Which of 12 crystals of space group Fm-3m that contain oxygen has a lattice parameter a of 8.371 Å, within 0.030 Å? To answer this, the lattice parameter a is calculated candidate by candidate at the PBE level using the unnamed code.

The table below lists the previously known mean atomic mass of each candidate.

| candidate | mean atomic mass (u) |
|---|---|
| Ba2HfTiO6 | 60 |
| Ba2CaTeO6 | 54 |
| LiOsGe2O6 | 44 |
| Ba2NaOsO6 | 58 |
| Ca2LiOsO6 | 37 |
| Ba2RuSnO6 | 59 |
| Ba2NiMoO6 | 53 |
| KScTi2O6 | 28 |
| ScPb2BiO6 | 76 |
| ZrHfCd2O6 | 59 |
| ScTaPb2O6 | 74 |
| Sr2ZrHfO6 | 54 |

For crystals of space group Fm-3m that contain oxygen, earlier data suggest that the lattice parameter a is mostly larger where the mean atomic mass is higher, which is used to direct the search.

The search starts with LiOsGe2O6, yielding 7.707 Å. The result is below the target, so ScPb2BiO6, with a higher mean atomic mass of 76 u, is calculated next and gives 8.355 Å. As this matches the target within the tolerance, the crystal sought has been found and the search terminates.